This search varies the strain along [001] under uniaxial stress for Si2GeO6 (C222). The target transverse strain is 0.9 %, within 0.1 %. Each run is a calculation with LDA in VASP. Calculations can be done at -2, -1, +1 and +2 % and at no other setting.

The search starts at +1 %. The result is -0.4 %.

The value is too low. We know that a crystal that is stretched in one direction usually shrinks across it. So we move to -2 %. The result is 0.9 %. This matches 0.9 % within the tolerance. The search stops after two runs.